## Setting the density of Hg3Te2Se (P3m1) by varying the strain along [0001] under uniaxial stress

We ask at which strain along [0001] under uniaxial stress the density of Hg3Te2Se (P3m1) reaches 7.94 g/cm³, within 0.01 g/cm³. We answer this with PBEsol calculations in GPAW. Calculations are available only at -3.6, -2.4, -1.2 and 0 %.

We begin with -3.6 %, which gives 8.06 g/cm³. The result to date is too high. The next step follows from the fact that stretching a crystal usually lowers its density. Setting -1.2 % gives 7.98 g/cm³.

Fitting a straight line to the last two points gives roughly 0.0 %. The nearest setting we can use is 0 %. It returns 7.94 g/cm³. It matches 7.94 g/cm³ within the tolerance. The search ends after three runs.